# Finding the strain along the line at right angles to a shortest lattice vector under uniaxial stress that gives MoTeSe (single layer) the wanted electron affinity

Goal: find the strain along the line at right angles to a shortest lattice vector under uniaxial stress at which the electron affinity of MoTeSe (single layer) is 3.82 eV, give or take 0.01 eV. The calculations are done with PBE in GPAW. Only a fixed set of settings is available for runs, namely -1.2, 0, +1.2 and +2.4 %.

Starting at +2.4 %, we get 4.00 eV.

With the first run at one end of the range and its value too high, the remaining choices all lie on one side. Running +1.2 % gives 3.94 eV.

From a straight line through the last two points, the target should be at roughly −1.2 %. At −1.2 %, the nearest setting, we get 3.82 eV.

With that, the result is inside the tolerance and no further runs are needed.